We look for a crystal among 15 crystals that contain lutetium with a mean nearest-neighbour distance of 2.70 Å, to within 0.04 Å. Each run covers one candidate, with PBEsol in the unnamed plane-wave code.

The mean atomic mass is available for all candidates:

| candidate | structure | mean atomic mass (u) |
|---|---|---|
| Lu2WMoO8 | Immm | 63.1 |
| LuAl2InO6 | P4/mmm | 44.0 |
| LuTaO4 | Cmc2_1 | 70.0 |
| LuYSc2O6 | Imm2 | 45.0 |
| Lu2BiP | P4/nmm | 147.5 |
| Lu3Sb2S | P-3m1 | 133.4 |
| Lu3NbO7 | Pnma | 66.3 |
| LuAu2 | I4/mmm | 189.6 |
| LuZrN2 | R-3m | 73.6 |
| Lu4Bi3P | Pm-3m | 169.7 |
| LuS2 | P4/nmm | 79.7 |
| Ba2LuCu3O6 | P4/mmm | 61.4 |
| Lu2CdSiO6 | R-3 | 58.6 |
| Lu2ScAlO6 | P-6m2 | 51.8 |
| LuYSi2O7 | C2 | 39.3 |

Earlier results for crystals that contain lutetium show that those with a higher mean atomic mass mostly have a larger mean nearest-neighbour distance. This guides the choice. Starting with Lu2CdSiO6, we obtain a mean nearest-neighbour distance of 1.92 Å. Below target. The next candidate, Lu2BiP, has a higher mean atomic mass of 147.5 u and gives 2.69 Å. With the target, 2.70 Å, met, this is the crystal sought. The search ends after two runs.